Selecting a crystal by formation energy from a set of crystals of space group I4/mmm

We want to find, among 10 crystals of space group I4/mmm, a crystal with a formation energy of -2.169 eV/atom, allowing 0.080 eV/atom either way. The formation energy is calculated one candidate after another with r2SCAN in the unnamed plane-wave code.

For each candidate, the mean nearest-neighbour distance has been calculated before, and we gather these values in the table below.

```
candidate  mean nearest-neighbour distance (Å)
TiGa3                                     2.66
Cd3Cl4F2                                  2.34
Ba3Ga2O6                                  2.16
CrIn2F4                                   2.23
VGe2                                      2.64
VSi3                                      2.54
TiAu8                                     2.84
ThRh2Si2                                  2.57
LaPd2Ge2                                  2.69
CaCu2P2                                   2.48
```

The search is guided by a trend seen in earlier results for crystals of space group I4/mmm. In these, the ones with a larger mean nearest-neighbour distance mostly have a higher formation energy as well. The search opens with Cd3Cl4F2, whose formation energy is -1.586 eV/atom. This is too high, so we turn to a crystal with a smaller mean nearest-neighbour distance: CrIn2F4, whose mean nearest-neighbour distance is 2.23 Å. It gives -2.114 eV/atom. We have therefore found the crystal we were looking for, after two runs in total.